Strain along [010] under uniaxial stress as a means to set the maximum atomic spin moment of HfTi2WO8 (Imm2)

We determine, with PBEsol in SIESTA, the strain along [010] under uniaxial stress at which HfTi2WO8 (Imm2) attains a maximum atomic spin moment of 0.86 μB to within 0.01 μB. The underlying crystal structures were obtained by relaxation with r2SCAN. Calculations are available only at -2.4, -1.6, -0.8 and 0 %.

A first calculation at 0 % yields 0.76 μB. An end setting was tried first, and its result fell below the target. Settings on one side are left, so -1.6 % is run next, yielding 0.86 μB. This meets the target of 0.86 μB within tolerance, ending the search after two runs.